We want to find the share of Al replaced by Ga at which MgAl2O4 (spinel) has a volume per atom of 9.60 Å³, give or take 0.05 Å³. To do so, we run calculations with PBEsol in VASP 6.6.1. The calculations can only be carried out at a fixed set of settings, namely 0, 25, 50, 75 and 100 %.

A first calculation at 25 % yields 9.75 Å³. Since the result lies above the target and one run says nothing about the trend, a second run follows at 50 %. The result is 9.98 Å³.

The last two points, joined by a straight line, suggest about 9 %. So the next run is at 0 %, the nearest setting, with a result of 9.51 Å³. Here the search comes up empty. The results for 0 % and 25 % lie on either side of 9.60 Å³, and there is no setting between them to try. Neither is within the tolerance, though 0 % is the closer one, with 9.51 Å³. Joining the two results with a straight line gives an estimate of about 9 %.